Which biaxial strain in the (0001) plane brings the volume per atom of Hf3CN2 (P-3m1) to 11.83 Å³, within 0.02 Å³? Calculations with PET-MAD-S 1.6 in UPET can answer this. Calculations can only be run at the following settings: -1.6, -0.8, 0, +0.8 and +1.6 %.

At 0 %, the calculation gives 11.96 Å³.

At this point the result is too high. It is known that stretching a crystal usually gives it more volume, so the search moves to -0.8 %. This gives 11.84 Å³.

This meets the target within the tolerance. The search is complete after two runs.